**Which of the crystals that contain germanium has the wanted effective hole mass**

Out of 9 crystals that contain germanium, we want one whose effective hole mass comes to 0.423 mₑ, with a tolerance of 0.050 mₑ. The effective hole mass is computed with r2SCAN in the unnamed code, one candidate after another. The crystal structures had been relaxed with rVV10 before these calculations. Here are the minimum direct gaps of the candidates, all from earlier calculations.

\begin{tabular}{lr}
\hline
candidate & minimum direct gap (eV) \\
\hline
GeBi2Sb2Te7 (P-3m1) & 0.485 \\
ScGe2SbTe5 (P3m1) & 0.400 \\
GeSn3O4 (P4mm) & 1.940 \\
GeBiSb3Te7 (P3m1) & 0.386 \\
Ge4PbTe4S (R3m) & 1.019 \\
Ge7SnSe7S (Pm) & 1.026 \\
GeSnF4 (P2\_1) & 4.556 \\
GeBi2Te2Se2 (R3m) & 0.325 \\
Sc2Ge2Te5 (P-3m1) & 0.824 \\
\hline
\end{tabular}

For crystals that contain germanium, earlier results suggest that the minimum direct gap and the effective hole mass rise together: a larger minimum direct gap mostly means a larger effective hole mass. The choice of candidate follows this rule.

We start with Ge4PbTe4S, which gives 0.278 mₑ. Since the result is too low, the next candidate should have a larger minimum direct gap. We take Ge7SnSe7S (1.026 eV) and get 0.437 mₑ. That matches the target within the tolerance, and the search ends with this crystal.